## In search of the right biaxial strain in the (0001) plane: the strain normal to the plane of TiSe (NiAs type)

At which biaxial strain in the (0001) plane does the strain normal to the plane of TiSe (NiAs type) come to 1.61 %, within 0.20 %? I tried to answer this with r2SCAN+rVV10 calculations in the unnamed code. Only the following settings could be computed: -2.4, -1.2, +1.2 and +2.4 %.

I began with +1.2 %, which gives -0.88 %. So far the value was too low. It is well established that a crystal that is stretched in a plane usually gets thinner across it, so the next setting to try was -2.4 %, and it gave 1.71 %. This falls within the tolerance, and I stopped there. If I interpolate between my runs, the value should be exactly 1.61 % near -2.26 %.